The task: find one of 11 crystals of space group Pmm2 whose minimum direct gap is 0.90 eV, within 0.10 eV. We calculate candidates one by one with r2SCAN in VASP 6.6.1.

The table below shows the volume per atom for each candidate, taken from earlier calculations.

| candidate | volume per atom (Å³) |
|---|---|
| Si2GeSn | 24.1 |
| Al3Ga3As2P4 | 21.2 |
| KInTeS | 36.9 |
| BaSrTiPbO6 | 14.1 |
| HfSnPb2O6 | 14.0 |
| ZrHfTi2O8 | 10.5 |
| MgZn3O4 | 11.8 |
| ZrSnPb2O6 | 14.2 |
| CaMgAsCl | 24.3 |
| Zn2Cd2Te2SeS | 27.8 |
| AlInAsP | 24.2 |

For crystals of space group Pmm2, earlier results link the two properties: when the volume per atom is larger, the minimum direct gap is mostly smaller. We choose candidates with this in mind.

KInTeS goes first. It gives 0.52 eV.

This is too low. So we pick a crystal with a smaller volume per atom: Zn2Cd2Te2SeS, with 27.8 Å³. It gives 0.96 eV.

This is within the tolerance of the target, and the search stops after two runs.